At which biaxial strain in the (001) plane does the density of states near the Fermi level of La2Sb (I4/mmm) reach 1.391 states/eV per atom, within 0.004 states/eV per atom? BLYP calculations in SIESTA answer this. Structures were relaxed beforehand with PBE. Runs can be done only at -2, -1, 0, +1 and +2 %.

We start at 0 % and obtain 1.420 states/eV per atom.
That is too high, and one run does not show which way to go, so a second run follows at +2 %: 1.468 states/eV per atom.
A straight line through the last two runs reaches the target near -1.2 %. The nearest available setting is -1 %, which gives 1.399 states/eV per atom.
The value moved toward the target without reaching it. Going further, to -2 %, gives 1.381 states/eV per atom.
The search ends without a match. -2 % and -1 % are adjacent settings whose results bracket 1.391 states/eV per atom, but neither is within the tolerance. Closest: -1 %, giving 1.399 states/eV per atom. A straight line between the two reaches the target near -1.4 %.